Among 12 crystals that contain caesium, one is sought whose elastic constant C33 equals 244 GPa within 2 GPa. The candidates are calculated one after the other with SevenNet-0 in SevenNet 0.13.0.

The table below lists the volume per atom of each candidate, as obtained in earlier calculations.

<table>
<tr><th>candidate</th><th>structure</th><th>volume per atom (Å³)</th></tr>
<tr><td>Cs2LuTa2O8</td><td>P4/mmm</td><td>17.70</td></tr>
<tr><td>Cs2HgPbBr6</td><td>P4/mmm</td><td>40.08</td></tr>
<tr><td>CsAuC2N2</td><td>R-3</td><td>31.47</td></tr>
<tr><td>CsRbCl2O6</td><td>R3m</td><td>20.52</td></tr>
<tr><td>Cs2LiFeF6</td><td>P-3m1</td><td>18.33</td></tr>
<tr><td>Cs2CaV4O12</td><td>P4/mmm</td><td>18.59</td></tr>
<tr><td>CsLaGe2O6</td><td>P4/mmm</td><td>12.27</td></tr>
<tr><td>CsNaBeF4</td><td>P6_3</td><td>18.66</td></tr>
<tr><td>Cs2Sn2BrCl5</td><td>I4/mmm</td><td>36.66</td></tr>
<tr><td>CsKNClO8</td><td>I-4m2</td><td>17.03</td></tr>
<tr><td>Cs2IBr</td><td>P4/mmm</td><td>47.41</td></tr>
<tr><td>Cs2TiPCl</td><td>P-6m2</td><td>37.64</td></tr>
</table>

The choice is guided by earlier results for crystals that contain caesium: where the volume per atom is larger, the elastic constant C33 mostly takes a smaller value.

The first crystal calculated is Cs2HgPbBr6, with a result of 41 GPa.

To raise the result, the search moves to a smaller volume per atom: CsKNClO8, with 17.03 Å³, gives 20 GPa.

The value for CsKNClO8 departs from the target, contrary to expectation from the volume per atom. Other factors evidently play a part. The search proceeds. To raise the result, the search moves to a smaller volume per atom: CsLaGe2O6, with 12.27 Å³, gives 243 GPa.

This crystal therefore satisfies the condition, and the search ends after three runs.